This exercise finds the pressure giving LiAl2Ni (Heusler) a Fermi velocity of 9.506 ×10⁵ m/s, within 0.010 ×10⁵ m/s. All runs are MS2 calculations in GPAW. The calculations can be set up for the following settings and no others: 0, 2, 4 and 8 GPa.

At 4 GPa, the first calculation yields 9.473 ×10⁵ m/s. Too low, but a single point does not tell the direction. The second run, at 0 GPa, gives 9.405 ×10⁵ m/s. Since the last change led away from the target, we try 8 GPa instead and obtain 9.536 ×10⁵ m/s. The settings 4 GPa and 8 GPa are neighbours, and the target of 9.506 ×10⁵ m/s lies between their results. Neither result is within the tolerance. The closest is 8 GPa, with 9.536 ×10⁵ m/s. A straight line between the two results reaches the target at about 6.1 GPa.